The question is which thickness of a film with (10-10) faces brings the density of states near the Fermi level of ZnNiSn2 (P-3m1) to 0.436 states/eV per atom, within 0.002 states/eV per atom. Calculations with PBEsol in GPAW 26.7.0 answer it. Runs are available only at 3.6, 7.2, 10.8 and 14.4 Å.

At 7.2 Å the result is 0.649 states/eV per atom.

Since the value is too high and a single run gives no direction, the next run is at 3.6 Å. Result: 0.678 states/eV per atom.

Wrong direction. The next run, at 10.8 Å, gives 0.443 states/eV per atom.

The step was in the right direction but too small. At 14.4 Å, further along, the result is 0.437 states/eV per atom.

This meets the target of 0.436 states/eV per atom within tolerance, so no further runs are needed.